# Dependence of the minimum optical phonon frequency of SiO2 (P4_12_12) on pressure

This experiment determines, with PBEsol in the unnamed plane-wave code, the pressure at which SiO2 (P4_12_12) has a minimum optical phonon frequency within 2.00 cm⁻¹ of 85.44 cm⁻¹. The protocol allows calculations at 0, 1.5, 3 and 6 GPa and at no intermediate or further settings.

Run 1, at 0 GPa, gives 36.96 cm⁻¹.

Since the result at the extreme setting was already too low, the search continues on the one remaining side with 1.5 GPa, which gives 60.93 cm⁻¹.

Drawing a straight line through the two latest results puts the target near 3.0 GPa, so the next run is at 3 GPa. It gives 74.19 cm⁻¹.

Not far enough yet. The next setting, 6 GPa, lies further in the same direction and returns 86.15 cm⁻¹.

This is within the tolerance, and the search ends.

By interpolation between the runs, the setting for exactly 85.44 cm⁻¹ is about 5.82 GPa.